Finding the strain along [1-100] under uniaxial stress that gives Al2GaInN4 (P3m1) a target uniaxial stress

Using VASP at the PBEsol level, we searched for the strain along [1-100] under uniaxial stress giving Al2GaInN4 (P3m1) a uniaxial stress of 1.2 GPa, within 0.2 GPa. Calculations can only be run at the following settings: -1, -0.5, +0.5 and +1 %.

At −1 % the result is −2.5 GPa. The current value is too low. As more stretching needs more tensile stress, −0.5 % is the sensible next step, and it gives −1.3 GPa. Linearly, the target should lie near +0.54 %. The closest setting available is +0.5 %, and it gives 1.2 GPa. That falls within the tolerance, which ends the search after three runs.

The table below summarises each run in turn, in the order carried out.

| strain (%) | uniaxial stress (GPa) |
|---|---|
| −1 | −2.5 |
| −0.5 | −1.3 |
| 0.5 | 1.2 |